Selecting from films with (11-20) faces by ionisation energy

Which of 14 films with (11-20) faces has an ionisation energy of 4.88 eV, within 0.09 eV? The ionisation energy is calculated for one candidate at a time with HSE06 in VASP. With PBE, the crystal structures had been relaxed prior to the calculations reported here.

From earlier calculations, the band gap of every candidate is already known, as listed below.

```
candidate,crystal structure,film,band gap (eV)
Si3Sn(11-20),P3m1,"12.2 Å, H-capped",1.436
Li2ICl(11-20),R-3m,8.0 Å,4.894
MgZnO2(11-20),P3m1,6.6 Å,3.813
SiGeSn3C3(11-20),R3m,3.6 Å,0.477
InCuSeS(11-20),R3m,8.0 Å,1.221
Ge2PbTe3(11-20),–,"13 Å, Pb at the surface",0.862
Li2Zn2AsP(11-20),R3m,8.3 Å,1.941
AlB3N4(11-20),P3m1,6.8 Å,3.412
GeSn2Te2Se(11-20),P3m1,8.7 Å,1.107
InAlSb2(11-20),P3m1,9.1 Å,1.590
GeSnTeSe(11-20),R3m,6.3 Å,0.914
SrCeO3(11-20),P3m1,5.8 Å,3.613
Al4TeSeC2(11-20),–,"7 Å, Se at the surface",1.651
AlN(11-20),wurtzite,9.4 Å,4.167
```

In earlier results for films with (11-20) faces, those with a larger band gap were mostly the ones with a higher ionisation energy. This is used to pick the next candidate. First comes GeSn2Te2Se(11-20), whose ionisation energy comes out as 5.02 eV. Too high. Moving to a smaller band gap, the next choice is Ge2PbTe3(11-20) (0.862 eV), which yields 4.44 eV. The next candidate, GeSnTeSe(11-20), has a larger band gap (0.914 eV), as the last result was too low. It gives 5.00 eV. No untried candidate has a band gap between 0.862 eV and 0.914 eV, which is where the results and the search rule place the wanted crystal. The search therefore stops here. Of the crystals computed, GeSnTeSe(11-20) came closest, with 5.00 eV.